### Selection among crystals that contain hafnium by volume per atom

The aim is to find, among 11 crystals that contain hafnium, a crystal whose volume per atom equals 14.99 Å³ to within 0.50 Å³. Candidates are evaluated successively by PET-OMat-S calculations with UPET.

For every candidate, the mean atomic mass is available beforehand and is summarized in the table.

| candidate | structure | mean atomic mass (u) |
|---|---|---|
| ZrHf2TiO8 | I-42m | 52.01 |
| Hf2C | CdI2 type | 123.00 |
| Hf2CoRu3Si4 | C222 | 83.15 |
| HfPbSbN | P3m1 | 130.36 |
| Hf3N2 | R3m | 112.70 |
| Hf3TiMo8 | P-4m2 | 112.58 |
| ZrHfPb2O6 | I4mm | 78.01 |
| Hf3TiNb2N6 | P-3m1 | 71.10 |
| Ba2HfMnO6 | P4/mmm | 60.41 |
| HfTiGe | P4/nmm | 99.66 |
| ScHf | Cmmm | 111.72 |

Among crystals that contain hafnium, previous calculations indicate that a higher mean atomic mass generally accompanies a larger volume per atom, and the selection is made accordingly.

For the first candidate, ZrHf2TiO8, the calculation yields 11.15 Å³.

This result is too low, so a crystal with a higher mean atomic mass is chosen next: ZrHfPb2O6, with a mean atomic mass of 78.01 u. It gives 14.73 Å³.

Accordingly, this is the crystal in question, and the search ends here.